The question is which pressure brings the minimum direct gap of MgPbSeS (R3m) to 2.38 eV, within 0.01 eV. Calculations with RPBE in SIESTA 5.4.2 answer it. The set of possible settings is limited to 0, 2, 4 and 6 GPa.

Starting at 0 GPa yields 2.17 eV. The first setting lay at the edge of the range. The resulting value was too low. The search could only continue in one direction. It continued with 4 GPa. The value there is 2.38 eV. The result lies within the tolerance. No further runs are needed.